Among 15 crystals of space group Pmn2_1, I looked for one with a band gap of 4.46 eV, within 0.20 eV, calculating the band gap with G0W0@PBE in VASP for one candidate at a time. The crystal structures had been relaxed beforehand with PBEsol.

Each candidate's mean atomic mass, known in advance, is given below:

\begin{tabular}{lr}
\hline
candidate & mean atomic mass (u) \\
\hline
FeTeSe & 87.47 \\
AlHO2 & 15.00 \\
FeAsCl & 55.41 \\
Sb2SeSI2 & 101.39 \\
GaAlP2 & 39.66 \\
ZnBeO2 & 26.60 \\
OsSnTe & 145.51 \\
GaInAsP & 72.61 \\
OsSnO & 108.31 \\
AlBN2 & 16.45 \\
GeSnO4 & 42.56 \\
SiGe3 & 61.49 \\
In2SeS & 85.17 \\
OsSnSe & 129.30 \\
Al2AsP & 39.96 \\
\hline
\end{tabular}

In earlier results for crystals of space group Pmn2_1, the mean atomic masses and band gaps mostly move in opposite directions, a higher mean atomic mass going with a smaller band gap. I used this when choosing among the candidates.

The first calculation, for GeSnO4, gave 2.63 eV. To bring the value up, the next crystal needed a lower mean atomic mass. I took AlHO2, with 15.00 u, and the result was 8.88 eV. The last two results, taken on a straight line, point to a mean atomic mass of about 34.49 u. With 39.66 u, GaAlP2 comes nearest of the remaining candidates, and its result was 2.18 eV. On a straight line through the two latest results, the target corresponds to a mean atomic mass of about 31.27 u. Among the remaining crystals, ZnBeO2 is closest at 26.60 u. It gave 4.34 eV. The search can stop here, as this crystal matches the target value, 4.46 eV.